At which share of Ga replaced by Al does the band gap of GaSb (zinc blende) come to 0.46 eV, within 0.01 eV? Calculations with PBE+D4, carried out in CP2K, are used to answer this. The settings for which runs can be made are limited to 25, 50, 75 and 100 %. Values between or beyond these cannot be calculated.

Starting at 75 %, the calculation gives 0.49 eV. The value is too high, and with only one run the direction is undetermined. The second run, at 50 %, gives 0.46 eV. This is within the tolerance, and the search ends here.